Question: at which strain along [100] under uniaxial stress does the transverse strain of CrNiO4 (Cmcm) reach 0.24 %, within 0.04 %? Calculations with PBEsol in VASP answer it. The only available settings are -1, -0.5, +0.5 and +1 %.

Starting at +0.5 % gives -0.21 %.

The value so far is too low. Since a crystal that is stretched in one direction usually shrinks across it, the next run uses -1 %, which gives 0.44 %.

A straight line through the two latest runs hits the target at about -0.54 %. At -0.5 %, the nearest available setting, the result is 0.22 %.

With this result inside the tolerance, the search is complete.